Using r2SCAN as run in the unnamed code, calculations are performed for ScAuGe (P6_3mc) at several values of the biaxial strain in the (0001) plane until its density lies within 0.02 g/cm³ of 9.68 g/cm³. Only the settings -4.5, -3, -1.5 and 0 % are available for the runs.

The first calculation, at −4.5 %, gives 9.80 g/cm³. So far the value is too high. Since stretching a crystal usually lowers its density, the next setting should lie on the side that corrects this, and −1.5 % was chosen. It gave 9.51 g/cm³.

A linear estimate from the last two points puts the target at roughly −3.3 %. The next run is therefore made at −3 %, the nearest available setting, and gives 9.67 g/cm³. With this result the target of 9.68 g/cm³ is met within the tolerance, and the search ends.